**Control of the transverse strain of GeO2 (P3_121) by strain along [1-100] under uniaxial stress**

MACE-MPA-0+D3(BJ) calculations with MACE locate the strain along [1-100] under uniaxial stress giving GeO2 (P3_121) a transverse strain of -0.419 % (tolerance 0.040 %). Calculations are available only at -1.6, -0.8, +0.8 and +1.6 %.

At -1.6 %, the result is 0.384 %. The current value is too high, and a crystal that is stretched in one direction usually shrinks across it. The search therefore moves to +0.8 %, with -0.197 %. A linear estimate from the last two runs points to about +1.72 %. We run the nearest setting, +1.6 %, and obtain -0.397 %. This satisfies the tolerance, and the search is complete after three runs.